**Finding the biaxial strain in the (001) plane that gives Si3C5 (P-43m) a set mean nearest-neighbour distance**

The task: find the biaxial strain in the (001) plane that gives Si3C5 (P-43m) a mean nearest-neighbour distance of 1.7316 Å, within 0.0010 Å. We calculate with PBE in VASP 6.6.1. We restrict the search to the settings we can compute, which are -2.25, -1.5, -0.75 and 0 %.

We begin with 0 %. This gives 1.7458 Å.

Physics points the way here: stretching a crystal usually moves its atoms apart. With the value too high, we pick −1.5 %. The result is 1.7321 Å.

This lies within the tolerance of the target, so the search ends.